**Crystals of space group I-4m2: picking a crystal with the desired minimum direct gap**

The target is a minimum direct gap of 2.5 eV, with a tolerance of 0.2 eV, among 10 crystals of space group I-4m2. Each candidate is calculated separately with LDA in Quantum ESPRESSO. Earlier calculations give the mean nearest-neighbour distance for every candidate, listed below.

```
candidate  mean nearest-neighbour distance (Å)
AlIn2As3                                2.5288
ZrTiO4                                  1.9634
Al3As2P                                 2.4016
Al2InSb3                                2.6701
Al2InAs3                                2.4714
CsGaF4                                  1.9694
Ga3P2N                                  2.1660
ZnCd6S7                                 2.4573
Al2InP3                                 2.3830
HfSiO4                                  1.8076
```

Earlier results for crystals of space group I-4m2 show that those with a larger mean nearest-neighbour distance mostly have a smaller minimum direct gap. That guides the choice of the next candidate.

The search begins with Ga3P2N, which gives 0.2 eV. Too low. The next candidate is HfSiO4, whose mean nearest-neighbour distance is smaller at 1.8076 Å, and it gives 4.1 eV. A linear estimate from the last two points places the target near a mean nearest-neighbour distance of 1.9546 Å. The nearest candidate left is ZrTiO4 (1.9634 Å), which gives 2.6 eV. This is close enough to 2.5 eV, and the search ends here after three runs.